# Which of the crystals that contain indium comes closest to the target density

We set out to find which of 14 crystals that contain indium has a density of 4.52 g/cm³, within 0.10 g/cm³, calculating the density with LDA in CP2K for one candidate at a time. The following table lists the candidates together with their mean atomic mass, known in advance.

| candidate | structure | mean atomic mass (u) |
|---|---|---|
| ScAl2InN4 | P2/m | 34 |
| GaInSb2 | P-4m2 | 107 |
| Ga2In2SbP3 | Cmm2 | 73 |
| InTlTe3 | R3m | 140 |
| AlGaIn2As2P2 | Cmm2 | 67 |
| AlGaIn4Se3S3 | Cm | 74 |
| InB5As6 | Amm2 | 52 |
| InTlS2 | R-3m | 96 |
| GaInBiP | Pmm2 | 106 |
| Ga2In4As3P3 | P1 | 76 |
| GaInTe2 | P4/mmm | 110 |
| GaInBN3 | Imm2 | 40 |
| Mg6InSn | P4/mmm | 47 |
| AlIn2As2N | Imm2 | 70 |

For crystals that contain indium, previous results indicate that the density tends to be higher where the mean atomic mass is higher, and the choice of the next candidate followed this trend. For GaInTe2, the first candidate, the density turned out to be 6.85 g/cm³. Since the value lay above the target, the next candidate was Mg6InSn, which has a lower mean atomic mass of 47 u, and its calculation returned 3.59 g/cm³. A linear estimate from the latest two points places the target at a mean atomic mass of about 65 u, and AlGaIn2As2P2, whose mean atomic mass of 67 u is closest among those left, gave 4.76 g/cm³. That was higher than wanted, so the search continued with InB5As6, which has a lower mean atomic mass at 52 u. Its result was 4.49 g/cm³. This is the crystal that was sought, so the search ended here after four runs.